Which biaxial strain in the (001) plane gives YHfC4 (Pmmm) an in-plane stress of 5.8 GPa, to within 0.6 GPa? Runs with PBEsol in VASP 6.6.1 settle the question. For this task, you pick your runs from -1, -0.5, +0.5 and +1 % and from nothing else.

The search begins at −1 %, which gives −6.7 GPa. So far the result is too low. We know that more stretching needs more tensile stress. This tells us which side to search, and the next run uses −0.5 %, which gives −3.3 GPa.

A linear estimate from the last two runs points to about +0.84 %. You take the closest setting, +1 %, and get 6.1 GPa. That meets the target within the tolerance. The search ends here, after three runs.